# Tuning the lattice thermal conductivity at 300 K of Na2O (antifluorite) by strain along [001] under uniaxial stress

The task is to find the strain along [001] under uniaxial stress at which Na2O (antifluorite) has a lattice thermal conductivity at 300 K of 7.41 W/(m K), to within 0.05 W/(m K). The calculations use PET-OMAD-S in UPET. The calculations can be set up for the following settings and no others: -3, -2, -1 and 0 %.

Starting at 0 % gives 6.70 W/(m K).

The first result, taken at an end of the range, was too low. This leaves only one direction open. Running with −1 % gives 7.07 W/(m K).

The last two runs define a line that meets the target near −1.9 %. Running at −2 %, the nearest setting, gives 7.41 W/(m K).

This falls within the tolerance. The search is complete after three runs.